We have 12 crystals that contain hafnium and want the one whose electronic permittivity is 16.0, give or take 0.2. Each candidate is calculated separately with PBEsol in the unnamed plane-wave code. The band gap of every candidate is available from previous calculations, listed below.

```
candidate,band gap (eV)
HfSi7C8 (Pm),1.690
HfRhSb (half-Heusler),1.150
HfZn2SiO6 (R3),3.443
MgHfIn2O6 (P-3m1),1.465
HfTiO4 (I4_1md),2.410
Hf3SnO8 (Immm),2.676
ZrHf2Si3N8 (P1),2.597
Hf3Si3N8 (R3),2.705
Hf3TiO8 (P-43m),3.453
Ca2ZrHfO6 (P4/mmm),3.420
HfSn3O8 (P2),2.243
HfTi3O8 (C222),2.280
```

For crystals that contain hafnium, previous results suggest that the band gap and the electronic permittivity tend to move in opposite directions. So a candidate with a larger band gap is likely to have a lower electronic permittivity.

I started with HfTiO4, which gives 6.2. The result is below the target, so I moved to a crystal with a smaller band gap, namely HfRhSb (1.150 eV). That gives 15.9. So this crystal is the one, found after two runs.